The strain along [110] under uniaxial stress at which CdSe (zinc blende) reaches a target transverse strain

At which strain along [110] under uniaxial stress does the transverse strain of CdSe (zinc blende) reach −1.114 %, within 0.100 %? SevenNet-l3i5 calculations in SevenNet answer this. The set of possible settings consists of -3, -1.5, +1.5 and +3 % and nothing in between.

We begin with +1.5 %. The result is −0.534 %.

The current result is too high. We use the fact that a crystal that is stretched in one direction usually shrinks across it and choose +3 % as the next setting. This run gives −1.079 %. With this run the target −1.114 % is met within the tolerance. The search is complete after two runs.